At which biaxial strain in the (0001) plane does the density of HfCu2P2 (P-3m1) reach 7.91 g/cm³, within 0.01 g/cm³? Calculations with optB88-vdW in VASP answer this. We can run the calculation at -1.5, -1, -0.5 and 0 % only.

The first run is at −1 %. It gives 7.95 g/cm³. At this point the value is too high. The next setting follows from a known fact: stretching a crystal usually lowers its density. So we take 0 %. This gives 7.86 g/cm³.

Draw a straight line through the last two results. It meets the target near −0.56 %. So the next run is at −0.5 %, which gives 7.91 g/cm³. That is close enough. The search took three runs.